At which pressure does SnO2 (rutile) reach a lattice parameter a of 4.7619 Å, within 0.0030 Å? We answer this with PBEsol calculations in Quantum ESPRESSO. Only the settings 0, 1.5, 3 and 6 GPa are available for runs.

Starting at 0 GPa, the calculation yields 4.7752 Å. It is known that pressure usually shortens the lattice parameters. As the current value is too high, the search moves to 1.5 GPa and obtains 4.7598 Å. Since this falls within the tolerance, no further run is needed.